# Elastic constant C44 of crystals of space group P4/mmm that contain copper: selection of a candidate

The question is which of 13 crystals of space group P4/mmm that contain copper has an elastic constant C44 within 2.00 GPa of 117.41 GPa. EAM calculations in LAMMPS are done for one candidate at a time. The following table gives the volume per atom of every candidate. These values come from earlier calculations.

```
candidate   volume per atom (Å³)
Fe6NiCu                   11.842
TiAlCu2                   14.576
Ti4NiCu5                  14.130
AlCuPt6                   14.461
NiCu                      11.342
TaAl6Cu                   16.020
CuPt2W                    14.727
CoNi6Cu                   11.043
FeCo2Cu                   11.446
CoCu6Ag                   12.624
Cu2AgPt                   13.662
NiCu4Ag2Pt                13.577
CoCu5                     11.710
```

The choice was guided by earlier results for crystals of space group P4/mmm that contain copper, in which a larger volume per atom mostly comes with a lower elastic constant C44.

The search begins with Cu2AgPt, which gives 63.89 GPa. The value is under the target. Next is CoNi6Cu, whose volume per atom is smaller, at 11.043 Å³. The result is 118.58 GPa. This is the crystal being searched for, and the search ends after two runs.